Problem: which of 12 crystals of space group I-42m has a mean nearest-neighbour distance of 2.7444 Å, within 0.0200 Å? We calculate the mean nearest-neighbour distance one candidate at a time, with PBE in GPAW 26.7.0. For all candidates, the mean atomic mass is known in advance. The values are as follows.

| candidate | mean atomic mass (u) |
|---|---|
| In2CdSe4 | 94.0 |
| BaCaTa2O6 | 63.5 |
| Zn2InCuSe4 | 78.1 |
| Zr3HfO8 | 48.3 |
| ZnCdHg2Te4 | 136.2 |
| K3PS4 | 34.6 |
| Ga4As3P | 66.8 |
| GaHgSe2 | 107.1 |
| Zn2AlCuSe4 | 67.1 |
| Al4SbAs3 | 56.8 |
| KScTi2O6 | 27.6 |
| Li3PS4 | 22.5 |

For crystals of space group I-42m, earlier results link the mean atomic mass to the mean nearest-neighbour distance. A higher mean atomic mass mostly comes with a larger mean nearest-neighbour distance. The search follows this trend.

The search begins with Li3PS4, which gives 2.2182 Å. Too low. Next comes GaHgSe2, with a higher mean atomic mass of 107.1 u. It yields 2.6278 Å. From the last two points, a straight line predicts a mean atomic mass of roughly 131.2 u. The nearest remaining crystal is ZnCdHg2Te4, with 136.2 u. It yields 2.7537 Å. The tolerance is met. We have found the crystal after three runs.